Among 12 films that contain aluminium, we look for an ionisation energy of 6.209 eV. A deviation of up to 0.050 eV is accepted. Candidates are calculated one by one with RPBE, using SIESTA 5.4.2. These calculations start from structures relaxed with PBE. Earlier calculations give the band gap of each candidate:

```
candidate        crystal structure    film  band gap (eV)
Sc2AlN3(001)                I4/mmm  13.1 Å            0.2
AlB2P3(11-20)                 P3m1   3.4 Å            1.5
Al5As4P(100)                  Imm2   6.0 Å            0.3
Al4GaAs5(100)                 Imm2   4.1 Å            2.0
YAlO3(11-20)                  R-3c  10.6 Å            4.1
AlIn4As5(11-20)                R3m   4.3 Å            1.8
ScAl3Ga2N6(010)               C2/m   8.9 Å            0.3
AlAs(11-20)               wurtzite  12.1 Å            1.7
AlGaPN(11-20)                 P3m1  10.6 Å            0.5
AlGaS3(100)                   C2/m   7.6 Å            1.4
ScAlO3(001)                   C2/m   6.4 Å            3.9
AlCuSe2(110)                 I-42d  10.0 Å            1.3
```

For films that contain aluminium, a larger band gap mostly means a higher ionisation energy. We use this to choose the next candidate.

We calculate ScAl3Ga2N6(010) first. It gives 4.740 eV.

The result is below the target. Next: a crystal with a larger band gap, namely Al4GaAs5(100) (2.0 eV). Result: 5.378 eV.

This is too low. So the next crystal should have a larger band gap. We take ScAlO3(001), with band gap 3.9 eV. It gives 6.022 eV.

Below the target. Next candidate: YAlO3(11-20), with a larger band gap of 4.1 eV. Result: 6.216 eV.

The result is within the tolerance of the target. We have found the crystal.